## Which of the crystals that contain bismuth has the wanted band gap

The task is to find a crystal with a band gap of 2.23 eV, within 0.04 eV, among 11 crystals that contain bismuth. Calculations run one by one with PBEsol in the unnamed code.

Table of formation energies, one per candidate, from earlier calculations:

<table>
<tr><th>candidate</th><th>formation energy (eV/atom)</th></tr>
<tr><td>CeCu2BiSe2O2 (P4mm)</td><td>-1.29</td></tr>
<tr><td>Cs2BiSbO4 (C2)</td><td>-1.46</td></tr>
<tr><td>In6Bi2Sb3P (Cm)</td><td>-0.02</td></tr>
<tr><td>CdBiO3 (R3)</td><td>-1.06</td></tr>
<tr><td>Sn3Bi (I-42d)</td><td>-0.01</td></tr>
<tr><td>Ag2BiSbO4 (C2)</td><td>-0.78</td></tr>
<tr><td>LaCu2BiSe2O2 (P4mm)</td><td>-1.36</td></tr>
<tr><td>Na2BiSbO4 (C2)</td><td>-1.46</td></tr>
<tr><td>Sr2Mg3CdBi2Sb2 (Cm)</td><td>-0.63</td></tr>
<tr><td>ScGeBiTe4 (I-4m2)</td><td>-0.41</td></tr>
<tr><td>ThBi (NiAs type)</td><td>-0.50</td></tr>
</table>

Among crystals that contain bismuth, a higher formation energy mostly goes with a smaller band gap. This is known from earlier results. The search uses it to pick candidates.

CdBiO3 is calculated first. It gives 0.84 eV. The result is below the target. Cs2BiSbO4 has a lower formation energy (-1.46 eV/atom) and is tried next. It gives 2.26 eV. This crystal fits. The search is complete after two runs.